**Finding the strain along [0001] under uniaxial stress that gives Cu3SeS2 (P-6m2) a target volume per atom**

We search for the strain along [0001] under uniaxial stress that brings the volume per atom of Cu3SeS2 (P-6m2) to 17.314 Å³ ± 0.030 Å³. All runs use LDA in SIESTA. The choice of setting is limited to -2.4, -1.2, 0, +1.2 and +2.4 %.

At 0 %, the first run gives 17.068 Å³. The last result is too low, and stretching a crystal usually gives it more volume. The next setting is +1.2 %. It yields 17.200 Å³.

A straight line through the last two runs reaches the target at about +2.2 %. The nearest available setting is +2.4 %. It gives 17.335 Å³. The result meets the target of 17.314 Å³ within the tolerance. The search ends after three runs.